I looked for the biaxial strain in the (001) plane at which AlGaWO6 (P-42_1m) has a band gap of 1.22 eV, allowing 0.01 eV either way, and used PBE in CP2K for every run. The settings are limited to -1, -0.5, 0, +0.5 and +1 %, so any run has to use one of them.

The first run, at 0 %, gave 1.29 eV. The result lies above the target, but one run says nothing about the direction, so I added a run at -0.5 %. That gave 1.25 eV. Following a straight line through the last two runs leads to about -0.88 %. The nearest available setting, -1 %, gave 1.22 eV. Since this lies within the tolerance, no further runs were needed. The search took three runs in total.

I collect all the runs from this section in the following table, in the order in which they were made.

```
strain (%)  band gap (eV)
0                    1.29
-0.5                 1.25
-1                   1.22
```